**Matching a target maximum zone-centre phonon frequency without LO shift within a set of crystals of space group R3m**

Which of 10 crystals of space group R3m has a maximum zone-centre phonon frequency without LO shift of 634.8 cm⁻¹, to within 20.0 cm⁻¹? To answer this, the maximum zone-centre phonon frequency without LO shift is calculated candidate by candidate with MACE-MPA-0, using MACE 0.3.16.

The table below gives, for each candidate, the bulk modulus obtained in earlier calculations.

| candidate | bulk modulus (GPa) |
|---|---|
| Mg3Cd2Se2S3 | 48.48 |
| Al4As2PN | 85.52 |
| SrZrAg2Sn2 | 64.25 |
| In3B2As3P2 | 69.38 |
| MgScGaO4 | 153.17 |
| MgPbTeSe | 42.14 |
| CsLiTa2O6 | 109.97 |
| Al2Ga3Bi2As3 | 47.08 |
| Mn3GaFe3Si | 162.51 |
| Al2In3Sb4P | 47.36 |

For crystals of space group R3m, earlier results indicate that a higher bulk modulus mostly comes with a higher maximum zone-centre phonon frequency without LO shift, so the next candidate is picked accordingly.

The search starts with In3B2As3P2, whose maximum zone-centre phonon frequency without LO shift is calculated to be 561.7 cm⁻¹. The result is below the target, so we continue with Al4As2PN, a candidate with a higher bulk modulus (85.52 GPa), and obtain 645.2 cm⁻¹. This crystal thus meets the target within the tolerance, which concludes the search after two runs.